**Thickness of a film with (11-20) faces as a control parameter for the mean nearest-neighbour distance of GaCdSbSe (R3m)**

The aim here is to find the thickness of a film with (11-20) faces at which the mean nearest-neighbour distance of GaCdSbSe (R3m) equals 2.5463 Å to within 0.0007 Å. The calculations use r2SCAN as implemented in the unnamed plane-wave code. Calculations are available only at 6.5, 10.8, 15.1 and 19.4 Å.

The search starts at 10.8 Å, where the result is 2.5400 Å. Since the result is too low and its dependence on the setting is not yet known, a second run follows at 19.4 Å. It yields 2.5502 Å. The target lies between the results at 10.8 Å and 19.4 Å, so the next run is made at 15.1 Å, which lies between them. It gives 2.5462 Å. This meets the target 2.5463 Å within the tolerance, and no further run is needed.